Calculations with rev-vdW-DF2 in CP2K are used to determine the strain along [0001] under uniaxial stress at which the density of BaZrO2 (R3m) equals 5.231 g/cm³, within a tolerance of 0.007 g/cm³. Each run must use one of the following settings: -3, -2, -1 and 0 %.

The first run, at 0 %, gives 5.209 g/cm³.
Because the current value is too low and stretching a crystal usually lowers its density, the setting is moved accordingly. The run at -1 % gives 5.246 g/cm³.
The results for the neighbouring settings -1 % and 0 % enclose the target of 5.231 g/cm³, but both miss the tolerance. Of the two, -1 % is closer, at 5.246 g/cm³. A linear fit between them suggests that the target would be met at about -0.6 %.